For NiRuSi2 (P2_1), the strain along [010] under uniaxial stress is sought at which the transverse strain equals 0.71 % within a tolerance of 0.07 %. The transverse strain is calculated with PBEsol using VASP 6.6.1. Calculations are available only at -2, -1, +1 and +2 %.

The first run, at +1 %, gives -0.34 %. The value obtained so far is too low. Since a crystal that is stretched in one direction usually shrinks across it, the next setting is -1 %, which gives 0.35 %.

A straight line through the last two runs reaches the target at about -2.0 %. The nearest available setting lies at -2 %, where the result is 0.72 %. With this result inside the tolerance, the search is complete after three runs.